**Which crystal to pick among crystals that contain magnesium for a target band gap**

The goal here is to find, among 12 crystals that contain magnesium, one with a band gap of 2.50 eV, within 0.10 eV. Candidates were calculated one after another with PBE in FLEUR. Structures were relaxed with PBEsol first, and the properties were then calculated on those fixed structures with a different method.

We already know the mean atomic mass for all candidates, as shown below.

| candidate | mean atomic mass (u) |
|---|---|
| Mg3TeC (Pm-3m) | 42.51 |
| MgIn2O4 (spinel) | 45.42 |
| MgPbTeSe (R3m) | 109.52 |
| Mg6SbPN2 (P4/mmm) | 32.66 |
| MgTaNbO6 (P4_2nm) | 43.79 |
| Mg3NCl3 (Pm-3m) | 27.61 |
| Sr2MgWO6 (I4/m) | 47.94 |
| Rb2LuYMg8Sb8 (C2/m) | 80.17 |
| MgHgTe2 (P3m1) | 120.02 |
| MgS (zinc blende) | 28.18 |
| BaCaMg4As4 (P2/m) | 57.43 |
| MgTe (rock salt) | 75.95 |

For crystals that contain magnesium, previous calculations suggest a simple rule: where the mean atomic mass is higher, the band gap is mostly smaller. The next candidate is picked accordingly.

The first candidate is MgIn2O4, whose band gap comes out at 2.05 eV. Below the target, so the search turns to a lower mean atomic mass. For Mg6SbPN2, with a mean atomic mass of 32.66 u, the result is 1.19 eV. The result for Mg6SbPN2 moved away from the target, against the rule of thumb, so the mean atomic mass is not all that matters. The search continues. Since the value is too low, the next candidate should have a lower mean atomic mass. That is Mg3NCl3, at 27.61 u, and it yields 2.49 eV. So this is the crystal we were after, and no further candidates need checking.